Identification of a crystal with a specified density among crystals of space group C2/m that contain selenium

Among 13 crystals of space group C2/m that contain selenium, a crystal is sought whose density is 5.587 g/cm³, to within 0.100 g/cm³. For this purpose the density is calculated candidate by candidate with rev-vdW-DF2 using VASP 6.6.1. The table below lists the known mean atomic mass of each candidate.

| candidate | mean atomic mass (u) |
|---|---|
| WMoSe4 | 99.28 |
| ScMnSe3 | 67.36 |
| GePSe3 | 68.10 |
| Sb2Se5 | 91.20 |
| MnAsSe3 | 73.35 |
| SnPSe3 | 77.32 |
| Sb2Te2Se3 | 105.09 |
| NiPSe3 | 65.32 |
| SiPSe3 | 59.19 |
| SiSeCl2 | 44.49 |
| Sb2Te2Se | 115.54 |
| MoTeSe | 100.84 |
| TiSn2Se6 | 84.35 |

Among crystals of space group C2/m that contain selenium, earlier results indicate that the density is mostly higher where the mean atomic mass is higher. The candidates are selected with this in mind. For the first candidate, SnPSe3, the calculation gives 4.528 g/cm³. To raise the result, a crystal with a higher mean atomic mass is required, and Sb2Se5, with 91.20 u, is selected. It gives 4.927 g/cm³. A straight line through the last two points meets the target at a mean atomic mass of about 114.16 u. The candidate nearest to this among those left is Sb2Te2Se (115.54 u), which gives 6.194 g/cm³. From a straight line through the two most recent results, a mean atomic mass of about 103.88 u is expected to meet the target. The next candidate is Sb2Te2Se3, whose mean atomic mass of 105.09 u comes closest, and the result is 5.646 g/cm³. With this, the crystal that was sought has been found.